This section looks for a crystal among 11 crystals that contain tellurium whose Young's modulus is 133.1 GPa, give or take 5.0 GPa. Candidates are calculated one by one with MACE-MPA-0 in MACE. Earlier calculations give the volume per atom of each candidate, as listed below.

| candidate | structure | volume per atom (Å³) |
|---|---|---|
| GaCd2CuTe4 | Cm | 32.59 |
| MgZn2HgTe4 | P-4m2 | 32.75 |
| Sc3CuTe2S3 | P-62m | 33.20 |
| Na6Te5O | P31m | 31.66 |
| Cu4Te2SeS | P3m1 | 22.45 |
| Cs2K3AgTeO2 | P-4m2 | 35.09 |
| Zn6TeS5 | P3m1 | 21.61 |
| MgZn5TeS5 | P3m1 | 22.06 |
| Ga4Te2SeS | Pm | 28.92 |
| Ni2PtTeO6 | R3 | 11.82 |
| FeTeSe | Pmn2_1 | 18.66 |

Earlier results for crystals that contain tellurium show that those with a larger volume per atom mostly have a lower Young's modulus, which helps guide the choice here.

1. The first candidate is Zn6TeS5, with a Young's modulus of 68.4 GPa.
2. The last result is too low, which points to a crystal with a smaller volume per atom. For Ni2PtTeO6, with 11.82 Å³, we get 136.0 GPa.

This is the crystal we were looking for, so the search stops here.